Searching crystals that contain oxygen for a wanted band gap

Our candidates are 11 crystals that contain oxygen. The goal is a band gap of 0.6 eV, within 0.1 eV. Each calculation uses PBEsol in GPAW 26.7.0 and covers one crystal.

We already know the formation energy of each candidate from earlier calculations:

| candidate | structure | formation energy (eV/atom) |
|---|---|---|
| Al4SiSnO10 | Amm2 | −2.676 |
| BaMgCd2O4 | P4/mmm | −1.448 |
| PbSO3 | P2_1/m | −1.342 |
| SiO2 | P6_3/mmc | −2.751 |
| TiPbTeO2 | P4/mmm | −1.294 |
| CaTiO3 | Pnma | −3.232 |
| MgZn2O3 | I4/mmm | −1.834 |
| Na2NiO2 | Immm | −1.202 |
| BaSrZr2O6 | Fm-3m | −3.359 |
| Hf2SiSnO8 | Pmmn | −2.775 |
| InAg7O4 | C2/m | −0.106 |

Among crystals that contain oxygen, a higher formation energy mostly goes with a smaller band gap, according to earlier results. That helps us pick the next candidate.

Our first calculation is for CaTiO3. It gives 2.4 eV. We are above the target. So we look for a higher formation energy. Al4SiSnO10, at −2.676 eV/atom, gives 3.7 eV. For Al4SiSnO10, the value went the wrong way. The rule of thumb did not hold here. The formation energy is only part of the story, so we continue. We are above the target. So we look for a higher formation energy. Na2NiO2, at −1.202 eV/atom, gives 0.6 eV. This is the crystal we were looking for.